Adjusting biaxial strain in the (001) plane to reach a chosen minimum direct gap in ZrHf2S6 (C2/m)

Aim of this series: the biaxial strain in the (001) plane giving ZrHf2S6 (C2/m) a minimum direct gap of 2.534 eV within 0.020 eV, found from runs with PBE0@PBE in GPAW. Before these runs, the structures had been relaxed using PBE+D3(BJ). Settings available for the runs: -4.5, -3, -1.5 and 0 %. Nothing in between could be run.

The first run, at -4.5 %, gave 2.053 eV. The first run had used a setting at one end of the range, and its result was too low. Only settings on one side were left, so -3 % came next. It gave 2.241 eV. Fitting a straight line to the last two runs gave about -0.7 %. The closest setting on hand, 0 %, was run next and gave 2.529 eV. That met the target within the tolerance. The search was closed after three runs.